Among 11 films with (10-10) faces, one is sought whose surface energy is 2.0 J/m², within 0.1 J/m². Each candidate is calculated in turn, using PET-OMAD-S in UPET 0.3.1. For each candidate, the mean nearest-neighbour distance is already known from earlier calculations. The following table gives these values.

\begin{tabular}{lrrr}
\hline
candidate & crystal structure & film & mean nearest-neighbour distance (Å) \\
\hline
CuAu2Sn3(10-10) & P-3m1 & 11.1 Å & 2.673 \\
NaS(10-10) & P-62m & 17.5 Å & 2.475 \\
MoN(10-10) & P6\_3/mmc & 4.9 Å & 2.081 \\
Nb2C(10-10) & CdI2 type & 21.7 Å & 2.164 \\
Hf2CN(10-10) & R-3m & 3.7 Å & 2.071 \\
Pd2Si(10-10) & P-62m & 5.6 Å & 2.396 \\
CuSn(10-10) & NiAs type & 3.6 Å & 2.536 \\
Ta2NbC3(10-10) & P-3m1 & 5.4 Å & 2.046 \\
TiNbC2(10-10) & R-3m & 4.5 Å & 2.041 \\
Al2GaInO6(10-10) & P-3m1 & 8.2 Å & 1.883 \\
Zr2NbC2N(10-10) & P-3m1 & 5.6 Å & 2.109 \\
\hline
\end{tabular}

Earlier work on films with (10-10) faces gives a rule. A larger mean nearest-neighbour distance mostly means a lower surface energy. The search follows this rule.

First, TiNbC2(10-10) is calculated. The result is 4.1 J/m². This lies above the target. A crystal with a larger mean nearest-neighbour distance is tried next: Pd2Si(10-10), at 2.396 Å. The result is 1.7 J/m². This lies below the target. A crystal with a smaller mean nearest-neighbour distance is tried next: Nb2C(10-10), at 2.164 Å. The result is 2.9 J/m². The wanted mean nearest-neighbour distance lies between 2.164 Å and 2.396 Å, judging by the results and the rule that guided the search. No untried candidate falls in this range. The search therefore ends here, after three runs. The closest value was 1.7 J/m², for Pd2Si(10-10).